Goal: a density of 8.34 g/cm³ (within 0.04 g/cm³) for BaSrHf2O6 (Imm2), to be reached by adjusting the pressure. All runs used PET-OMAD-S in UPET. Settings available for the runs: 0, 5, 10 and 20 GPa. Nothing in between could be run.

The series began at 10 GPa, with a result of 8.57 g/cm³.

Since the value was too high and pressure raises the density, the setting was moved to 5 GPa. That run gave 8.35 g/cm³. The search ended here, since the result was inside the tolerance. Total: two runs.